Sought: which of 14 crystals of four elements has a minimum direct gap of 5.3 eV, within 0.2 eV. The minimum direct gap is calculated with PBE0 in the unnamed plane-wave code, one candidate at a time. The crystal structures had been relaxed with a different method, r2SCAN, before these calculations.

For guidance, the already known mean atomic mass of every candidate is tabulated below.

```
candidate,structure,mean atomic mass (u)
CdHgSeS,Pmm2,106.01
GeBi2Te3Se,Imm2,136.05
Sc2NbSbO8,Cm,36.05
Zn2SiGeSb4,I-4,89.81
Ba4Zr3HfO12,P4/mmm,59.67
Ba4Zr3TiO12,P4/mmm,53.14
Ba3HfTi2O9,Cmmm,55.35
GaInCu2O4,C2/m,46.95
Li4HfCO6,C2,26.19
NbGa2SbO8,Cm,40.18
SrBiClO2,Cmcm,72.81
BaSrZr2O6,Cmmm,50.34
Sr2GaSbO6,I4/m,46.27
BaSrZr2O6,Pmm2,50.34
```

The choice was guided by earlier results for crystals of four elements: where the mean atomic mass is higher, the minimum direct gap is mostly smaller. Zn2SiGeSb4 is calculated first. Its minimum direct gap comes out as 1.5 eV. To bring the result up, Li4HfCO6 is calculated next, with a lower mean atomic mass of 26.19 u. It gives 7.0 eV. From a straight line through the two latest results, a mean atomic mass of about 45.85 u is expected to meet the target. Sr2GaSbO6, with 46.27 u, is nearest among the remaining ones. Result: 4.0 eV. A straight line through the last two results puts the target at a mean atomic mass of about 37.57 u. Of those left, Sc2NbSbO8 comes nearest (36.05 u) and gives 6.1 eV. A straight line through the last two points meets the target at a mean atomic mass of about 39.94 u. NbGa2SbO8 is taken as nearest, at 40.18 u, and gives 5.3 eV. This crystal meets the target. The search was completed in five runs.